**Search over pressure for a target band gap of CaO (rock salt)**

For CaO (rock salt), the pressure is sought at which the band gap equals 5.924 eV to within 0.006 eV. The runs were made in VASP with G0W0@PBE. Prior to these calculations, all structures were relaxed with PBEsol. The runs are limited to 0, 5, 10, 15 and 20 GPa, and no other settings can be calculated.

A first run was made at 20 GPa, giving 5.816 eV.

As the value from the first run, made at the edge of the available settings, was too low, only settings on one side are left to be considered. The run with 10 GPa gives 5.885 eV.

According to a straight line through the last two points, the target lies at about 4.3 GPa. A run at the nearest setting, 5 GPa, yielded 5.922 eV.

The result lies within the tolerance of the target, and no further runs are made. In total, three runs were required.